To answer at which biaxial strain in the (001) plane the density of ZrPtSi (Pnma) reaches 11.24 g/cm³ within 0.04 g/cm³, runs with PBEsol in the unnamed plane-wave code are carried out. Within this work, runs are possible at -3, -1.5, 0, +1.5 and +3 % and at no other settings.

The first run, at -1.5 %, gives 11.05 g/cm³. It is known that stretching a crystal usually lowers its density. With the present value too low, the next run therefore uses -3 %, which yields 11.25 g/cm³. This is within the tolerance, so the search ends here.